Crystal selection by band gap on the k-point mesh among crystals of space group P6_3mc

The question is which of 14 crystals of space group P6_3mc has a band gap on the k-point mesh equal to 1.77 eV to within 0.07 eV. Candidates are calculated one after another with PBE+U, using VASP 6.6.1. A gap below 0.1 eV counts as zero. The following table gives the mean atomic mass of every candidate, which is available in advance.

```json
[
  {"candidate": "MgCoIr3O8", "mean atomic mass (u)": 61},
  {"candidate": "FeAg6O4", "mean atomic mass (u)": 70},
  {"candidate": "Ni3Cu2SnO8", "mean atomic mass (u)": 39},
  {"candidate": "Eu3Zn4Co5Ni3", "mean atomic mass (u)": 79},
  {"candidate": "Mg2Cr3O8", "mean atomic mass (u)": 26},
  {"candidate": "Rb6FeO4", "mean atomic mass (u)": 58},
  {"candidate": "Fe6SiO8", "mean atomic mass (u)": 33},
  {"candidate": "Na3Tl3CoO4", "mean atomic mass (u)": 73},
  {"candidate": "Na3Li3MnO4", "mean atomic mass (u)": 19},
  {"candidate": "Na3Li3CoO4", "mean atomic mass (u)": 19},
  {"candidate": "Na6FeO4", "mean atomic mass (u)": 23},
  {"candidate": "Li2Mn3TeO8", "mean atomic mass (u)": 31},
  {"candidate": "NiHg3O4", "mean atomic mass (u)": 91},
  {"candidate": "Gd3Cu8Pb4", "mean atomic mass (u)": 121}
]
```

In earlier results for crystals of space group P6_3mc, crystals with a higher mean atomic mass mostly had a smaller band gap on the k-point mesh, and this is used to direct the search. Candidate 1: Li2Mn3TeO8. Calculated band gap on the k-point mesh: 0.23 eV. Below target. Selecting a lower mean atomic mass: Na3Li3MnO4, mean atomic mass 19 u, result 1.81 eV. This crystal is the one sought, and the search ends.